The aim is to find, among 13 crystals that contain caesium, one with a band gap of 3.556 eV (tolerance 0.200 eV). Candidates are calculated one by one using LAK in VASP. All structures were relaxed with r2SCAN in an earlier step, and were not relaxed again for these calculations. Each candidate's mean atomic mass, known in advance, is as follows.

```
candidate      structure  mean atomic mass (u)
CsSnI3            P4/mbm                126.46
CsSnI2Br          P4/mmm                117.06
Cs4Au7Sn2           R-3m                165.22
CsRbAl2As2O7        Imm2                 41.09
Cs2PtBr6           Fm-3m                104.48
CsGeI3            P4/mbm                117.25
Cs2BaSnBr2Cl4     I4/mmm                 82.35
CsAuC2N2             R-3                 63.65
CsRb2ScF6           I4/m                 46.28
CsRbPt3S4           Cmmm                103.54
Cs2WCl6            Fm-3m                 73.60
Cs2Te3            Cmc2_1                129.72
Cs2TaBr6           Fm-3m                102.91
```

Earlier results for crystals that contain caesium show that those with a higher mean atomic mass mostly have a smaller band gap, and this guided the choice of candidates.

1. CsRbPt3S4 is calculated first and gives 1.832 eV.
2. With the result too low, the next choice is Cs2WCl6, which has a lower mean atomic mass (73.60 u). The calculation gives 0.000 eV.
3. The result for Cs2WCl6 moved away from the target, against the rule of thumb, so mean atomic mass does not decide the matter on its own. The search continues. As the result falls short of the target, the next candidate has a lower mean atomic mass. CsRbAl2As2O7 (41.09 u) yields 4.000 eV.
4. On a linear estimate the target corresponds to a mean atomic mass of about 44.70 u. Among those left, CsRb2ScF6 lies closest with 46.28 u. Its result is 6.527 eV.
5. Against expectation, CsRb2ScF6 took the result away from the target. Clearly more than mean atomic mass is involved. The search proceeds with the remaining candidates. As the result exceeds the target, the next candidate has a higher mean atomic mass. CsAuC2N2 (63.65 u) yields 3.660 eV.

The search ends with this crystal, whose result is within the tolerance.